### Matching a target maximum zone-centre phonon frequency without LO shift within a set of crystals with the antifluorite structure

The task is to find, among 12 crystals with the antifluorite structure, a crystal with a maximum zone-centre phonon frequency without LO shift of 307.76 cm⁻¹, within 10.00 cm⁻¹. Each candidate is calculated in turn with r2SCAN in VASP.

Here is the volume per atom of each candidate, as found in earlier calculations.

```
candidate	volume per atom (Å³)
Mg2Bi	29.46
Ir2P	14.30
In2Ni	19.57
In2Pd	21.88
Al2Pd	17.12
Mg2C	13.23
In2Pb	32.79
Ni2Si	12.15
Al2Rh	16.48
Ga2Pd	17.30
In2Pt	21.95
Al2Ir	16.69
```

Earlier results for crystals with the antifluorite structure show that those with a larger volume per atom mostly have a lower maximum zone-centre phonon frequency without LO shift. We use this to guide the choice. For Al2Pd, the first candidate, we obtain 282.44 cm⁻¹. We need to go up, so we try a smaller volume per atom: Al2Rh at 16.48 Å³, which gives 312.57 cm⁻¹. That meets the target of 307.76 cm⁻¹, and this crystal is the one we were after.